Question: at which thickness of a film with (010) faces does the band gap of Cd4SeS3 (Cm) reach 1.82 eV, within 0.04 eV? Calculations with PBE+D3 in SIESTA are used to answer it. Runs are available only at 4.2, 6.4, 8.5 and 10.6 Å.

The first run, at 6.4 Å, gives 2.11 eV.
Too high. With only one point the direction is unclear, so 4.2 Å was tried next, giving 2.52 eV.
Wrong direction. Moving to 8.5 Å, on the other side, gives 1.96 eV.
Continuing in the same direction to 10.6 Å yields 1.81 eV.
The result meets the target (1.82 eV) within tolerance. Search complete.